This search finds the biaxial strain in the (110) plane for which the volume per atom of Si (diamond) equals 20.13 Å³ within 0.05 Å³. Calculations: SCC-DFTB, DFTB+. The search is limited to -1.6, -0.8, 0, +0.8 and +1.6 %. Runs at other settings are not possible.

The first run, at 0 %, gives 20.34 Å³. So far the result is too high. We know that stretching a crystal usually gives it more volume. This points to -1.6 %, which gives 19.88 Å³. A straight line through the last two runs reaches the target near -0.73 %. The closest available setting is -0.8 %, which gives 20.11 Å³. The result meets the tolerance. We stop here.

Below is the full list of runs, in the order they were made.

```
strain (%)  volume per atom (Å³)
0                          20.34
-1.6                       19.88
-0.8                       20.11
```